Search over biaxial strain in the (11-20) plane for a given density of GeSiC2 (P3m1)

This part of the data set records a search for the biaxial strain in the (11-20) plane that brings the density of GeSiC2 (P3m1) to 4.435 g/cm³, to within 0.020 g/cm³, using calculations with PBEsol in the unnamed plane-wave code. Because runs are possible only at 0, +1.2, +2.4 and +3.6 %, any setting outside this list lies beyond what the data set can address.

The search begins at +2.4 %, where the result is 4.479 g/cm³. The result up to here was too high. Given that stretching a crystal usually lowers its density, the appropriate next setting was +3.6 %, and it gave 4.388 g/cm³. Although the target of 4.435 g/cm³ lies between the results of +2.4 % and +3.6 %, which are neighbours among the available settings, neither result is within the tolerance, so no setting was found. Of the two, +2.4 % is closer, at 4.479 g/cm³, and a straight line through both results reaches the target near +3.0 %.